Calculations with PBE, done in VASP, are used to find the strain along [001] under uniaxial stress at which the volume per atom of In2Te3 (Imm2) comes to 38.5 Å³, within a tolerance of 0.1 Å³. For reference, the available settings are 0, +1, +2 and +3 %, and no others.

Starting at 0 %, the calculation gives 38.3 Å³. A value that is too low calls for a change of setting, and stretching a crystal usually gives it more volume. The next choice is +2 %, with a result of 38.7 Å³. From the last two runs, a linear estimate gives roughly +1.0 %. The next run is at +1 %, the nearest available setting, with a result of 38.5 Å³. The result meets the target within the tolerance, which ends the search after three runs.